This entry records a search for the pressure at which Ru (hcp) attains a density of 12.362 g/cm³ to within 0.009 g/cm³, using EAM in LAMMPS. Calculations for this entry are available only at 0, 2.5, 5, 7.5 and 10 GPa.

The opening run is made at 7.5 GPa and comes out at 12.510 g/cm³. So far the result is too high. It is known that pressure raises the density, so 2.5 GPa is the natural next step, and it gives 12.430 g/cm³.

A linear estimate from the last two results puts the target near -1.7 GPa, so the next run is at 0 GPa, the closest setting available, and gives 12.358 g/cm³. This meets the target of 12.362 g/cm³ within the tolerance, and the search is complete.

For reference, every run mentioned so far appears below, in the sequence in which it was performed.

| pressure (GPa) | density (g/cm³) |
|---|---|
| 7.5 | 12.510 |
| 2.5 | 12.430 |
| 0 | 12.358 |